Which shear strain between [1-100] and [11-20] gives Al (P6_3/mmc) the wanted mean nearest-neighbour distance

The target is a mean nearest-neighbour distance of 2.8121 Å for Al (P6_3/mmc), within 0.0010 Å, and the setting to find is the shear strain between [1-100] and [11-20]. The runs used EAM in LAMMPS. Settings other than 0, +0.75, +1.5 and +2.25 % cannot be run.

Starting at 0 % gives 2.8305 Å. With the first run at the limit of the range giving a value that was too high, every remaining setting lies on one side of it. Next in line was +0.75 %, which gave 2.8213 Å. A linear estimate through the last two runs gives about +1.50 %. +1.5 % is the nearest setting there, with 2.8122 Å. At +1.5 % the result, 2.8122 Å, meets the target of 2.8121 Å. That took three runs.